We want to know at which pressure the volume per atom of GeSn2C (P-4m2) comes to 21.46 Å³, allowing 0.08 Å³ either way. PET-OMat-S calculations in UPET will tell us. You can only run the calculation at the following settings: 0, 2, 4 and 6 GPa.

Starting at 0 GPa, we obtain 22.64 Å³. So far the value is too high. Since pressure lowers the volume per atom, the next run uses 2 GPa, which gives 22.03 Å³. From a straight line through the last two points, the target should lie near 3.9 GPa. The closest setting we can use is 4 GPa, and there the result is 21.51 Å³. That is close enough to the target of 21.46 Å³, and we stop after three runs.